Finding the pressure that gives SrCaSi (Pnma) the wanted mean nearest-neighbour distance

I want to find the pressure at which SrCaSi (Pnma) has a mean nearest-neighbour distance of 3.0278 Å, to within 0.0080 Å. The runs use PBE in the unnamed plane-wave code. The calculations can be set up at 0, 2, 4 and 8 GPa, and at no other settings.

I start at 0 GPa, which gives 3.1182 Å. So far the result is too high. It is known that pressure usually brings the atoms closer together. That points to 2 GPa as the next setting, and it gives 3.0712 Å.

A linear estimate from the last two points puts the target near 3.8 GPa. I run at 4 GPa, the closest setting, and get 3.0315 Å. That is close enough to the target of 3.0278 Å, and the search stops after three runs.